This section follows a search through 15 crystals of two elements for a volume per atom of 6.37 Å³, with a tolerance of 0.90 Å³, where each candidate was calculated in turn with revPBE+D3(BJ) in the unnamed code. The mean atomic mass, already known for each candidate, is listed in the following table.

| candidate | mean atomic mass (u) |
|---|---|
| BN (zinc blende) | 12 |
| WC (WC type) | 98 |
| AlRu (CsCl type) | 64 |
| GaN (rock salt) | 42 |
| HgSe (zinc blende) | 140 |
| ZrSe2 (CdI2 type) | 83 |
| LaTe (rock salt) | 133 |
| CoO (rock salt) | 37 |
| ZrC (rock salt) | 52 |
| TaN (P6/mmm) | 97 |
| HfB (rock salt) | 95 |
| TaN (rock salt) | 97 |
| NbC (rock salt) | 52 |
| LiCl (rock salt) | 21 |
| HgTe (zinc blende) | 164 |

For crystals of two elements, previous results indicate that the volume per atom is mostly larger when the mean atomic mass is higher, and the search made use of this. The first candidate is HfB, whose volume per atom comes out as 13.71 Å³. The value is too high, which points to a crystal with a lower mean atomic mass, and AlRu, whose mean atomic mass is 64 u, yields 12.94 Å³. Since the result lies above the target, the next candidate has a lower mean atomic mass. It is CoO, at 37 u, and it gives 9.64 Å³. Being too high, the result leads to LiCl, a candidate with a lower mean atomic mass of 21 u. Its calculation gives 15.68 Å³. The result for LiCl moved away from the target, against the rule of thumb, so the mean atomic mass is evidently not all that counts. The search goes on. To bring the value down, the search moves to a lower mean atomic mass and takes BN (12 u), which gives 5.84 Å³. This crystal meets the target within the tolerance and ends the search.